### Finding the shear strain between [1-100] and [0001] that gives Zr3HfCN3 (P3m1) a target mean nearest-neighbour distance

At what shear strain between [1-100] and [0001] does the mean nearest-neighbour distance of Zr3HfCN3 (P3m1) reach 2.2630 Å, to within 0.0008 Å? This is answered with a series of r2SCAN calculations in VASP. Calculations can be carried out only at 0, +0.75, +1.5 and +2.25 %, so any answer is restricted to these settings.

The search begins with a run at +0.75 %. The result is 2.2737 Å. Too high. A single run cannot indicate the direction of change, so we try 0 % next, which gives 2.2789 Å. A linear estimate from the last two results puts the target at roughly +2.29 %, so the next run is at +2.25 %. It gives 2.2633 Å. As this falls within the tolerance, the search is complete after three runs.